This section records a search for the pressure that brings the density of Cu (fcc) to 10.24 g/cm³, with a tolerance of 0.07 g/cm³. All runs use r2SCAN in the unnamed code. Calculations are available only at the following settings: -2, -1, 0, 0.9, 2.1, 4.5, 9, 15, 22.5 and 30 GPa.

At 0 GPa, the first run yields 9.22 g/cm³. As the result to date is too low, and because pressure raises the density, the search moves to 4.5 GPa. This gives 9.46 g/cm³.

On a straight line through the two latest runs, the target falls at about 19.12 GPa. At 22.5 GPa, the nearest setting, the value is 10.25 g/cm³. As this falls within the tolerance, the search is complete.